## A search among crystals of space group C2/m for a chosen band gap

Of 9 crystals of space group C2/m, the aim was to identify one with a band gap of 5.3 eV, to within 0.2 eV. The band gap was obtained with HSE06@PBE in GPAW 26.7.0, candidate by candidate. Prior to these calculations, PBE had been used to relax the crystal structures. For all candidates, the mean atomic mass had already been established. It is listed below.

```
candidate  mean atomic mass (u)
Li2AgF3                      30
MgPbC2N4                     39
SnPbTeS                     121
Na3HF2                       18
Li2AgBr3                     60
Li2AgCl3                     38
CdSiO3                       38
LaLuO3                       72
K4AgAuBi2                   110
```

For crystals of space group C2/m, a higher mean atomic mass had mostly coincided with a smaller band gap in earlier results, so candidates were selected with this in mind.

First, Li2AgBr3 was calculated, with a result of 3.9 eV.

Since the result was too low, the next candidate was chosen with a lower mean atomic mass. This was Li2AgF3 (30 u), which gave 4.0 eV.

The value fell short of the target, and Na3HF2, whose mean atomic mass of 18 u was lower, was calculated next. It gave 5.3 eV.

The search therefore ended with this crystal, which came within the tolerance of the target.